This search asks at which pressure NiCu3 (Cmmm) reaches a lattice parameter b of 4.060 Å, within 0.002 Å. GPAW with PBEsol supplies the values. The available runs use 0, 1.5, 3, 4.5 and 6 GPa, and nothing lies in between.

The first run, at 0 GPa, gives 4.108 Å.

So far the value is too high. We know that pressure usually shortens the lattice parameters. This points to 1.5 GPa as the next setting, and it yields 4.095 Å.

Drawing a straight line through the last two results, we expect the target at about 5.5 GPa. The closest setting we can use is 6 GPa, which yields 4.060 Å.

This lies within the tolerance, so the search stops after three runs.

The following table collects all the runs from this section in the order of calculation.

| pressure (GPa) | b (Å) |
|---|---|
| 0 | 4.108 |
| 1.5 | 4.095 |
| 6 | 4.060 |